Using VASP with PBE, we searched for the strain along [010] under uniaxial stress that brought the volume per atom of TiMo2 (Fmmm) to 15.978 Å³, within a tolerance of 0.010 Å³. Only the settings -2, -1, 0, +1 and +2 % were available for the calculations.

At 0 %, the initial run resulted in 15.919 Å³.

The value obtained so far was too low. Since stretching a crystal usually gives it more volume, the search moved to +1 %, which gave 15.982 Å³.

This met the target of 15.978 Å³ within the tolerance, completing the search after two runs.

Interpolation between the runs indicated that exactly 15.978 Å³ would be reached at about +0.94 %.